Which of 12 crystals that contain gallium has a transverse speed of sound of 3.17 km/s, within 0.07 km/s? We calculate the transverse speed of sound with MACE-MPA-0 in MACE, one candidate at a time. For every candidate, we already know the mean atomic mass:

| candidate | structure | mean atomic mass (u) |
|---|---|---|
| HfGa4O8 | C2/m | 45 |
| GaIn3Sb4 | Pmm2 | 113 |
| Al2GaSb3As4P2 | Cm | 71 |
| GdGa3O6 | Cm | 46 |
| SrGa2O4 | Cc | 42 |
| Al3GaInAs2P3 | Pm | 51 |
| Ga3In2Sb5 | Imm2 | 105 |
| YGaO3 | Pnma | 41 |
| YGaO3 | R32 | 41 |
| Li3AlGaInO6 | Cm | 27 |
| Sc2Ga4FeGe2 | I4/mmm | 63 |
| Al2GaInO6 | P-3m1 | 33 |

In crystals that contain gallium, mean atomic mass and transverse speed of sound mostly move in opposite directions: a higher mean atomic mass goes with a lower transverse speed of sound. Earlier results show this, and we use it here.

1. The search begins with YGaO3 (Pnma), which gives 3.68 km/s.
2. Since the result is too high, we choose a crystal with a higher mean atomic mass. This is Sc2Ga4FeGe2, at 63 u. Its result is 2.68 km/s.
3. A straight line through the last two results puts the target at a mean atomic mass of about 52 u. Of the remaining candidates, Al3GaInAs2P3 comes nearest (51 u). It gives 3.18 km/s.

That matches the target. The search stops here.